# Dependence of the mean nearest-neighbour distance of ScInN2 (R-3m) on the share of In replaced by Ga and search for a target value

The question addressed here is which share of In replaced by Ga yields a mean nearest-neighbour distance of 2.165 Å for ScInN2 (R-3m), within 0.003 Å. It is answered by PBEsol calculations in VASP. Runs can be carried out at 0, 33.3, 66.7 and 100 % and at no other settings.

The initial run is performed at 33.3 % and gives 2.215 Å.

As the value is too high and one run gives no indication of the direction to take, the calculation is repeated at 66.7 %, yielding 2.171 Å.

The change moved the result towards the target without reaching it, so the setting is advanced further to 100 %. This gives 2.163 Å.

The result therefore agrees with the target of 2.165 Å within the tolerance, so no further runs were made. In total, three runs were required.

Interpolating between the results, a value of exactly 2.165 Å corresponds to a setting of approximately 91.7 %.